Which biaxial strain in the (0001) plane gives CoBiO3 (R3c) a mean nearest-neighbour distance of 1.984 Å? The tolerance is 0.002 Å. Runs with PBEsol in VASP settle this. Only the settings -2, -1, 0, +1 and +2 % are available for runs.

The first run, at 0 %, gives 2.008 Å.

It is known that stretching a crystal usually moves its atoms apart. The value reached so far is too high. The next run therefore uses -2 %. Its result is 1.985 Å.

The result matches the target of 1.984 Å within the tolerance. The search stops after two runs.